We want a crystal among 12 crystals that contain lead whose band gap is 0.76 eV to within 0.09 eV. Each candidate is calculated separately with PBE in Quantum ESPRESSO 7.5.

Earlier calculations give the formation energy of each candidate:

| candidate | formation energy (eV/atom) |
|---|---|
| PbZrO3 (Pnma) | -2.480 |
| ZnPb2O3 (Immm) | -0.954 |
| ScTaPb2O6 (P4/mmm) | -2.326 |
| TaPb2BiO6 (Fm-3m) | -1.595 |
| HgPb2Se3 (P-3m1) | -0.162 |
| Li4PbSe2I2 (P4/mmm) | -1.026 |
| GeSnPb8 (R3m) | 0.246 |
| Ta3Nb3Pb2 (R32) | 0.198 |
| HgPbS2 (P-4m2) | -0.225 |
| Hg6PbTe7 (R3m) | -0.151 |
| AuRhPb4 (I422) | -0.049 |
| SrSn2PbO6 (Amm2) | -1.771 |

Earlier results for crystals that contain lead show that those with a higher formation energy mostly have a smaller band gap. This guides the choice.

GeSnPb8 is calculated first and gives 0.00 eV. The last result is below the target, so HgPbS2 follows, whose formation energy of -0.225 eV/atom is lower. It yields 0.50 eV. The result lies below the target. A crystal with a lower formation energy comes next, ZnPb2O3 (-0.954 eV/atom), and gives 0.73 eV. That matches the target of 0.76 eV, and the search among the crystals stops here.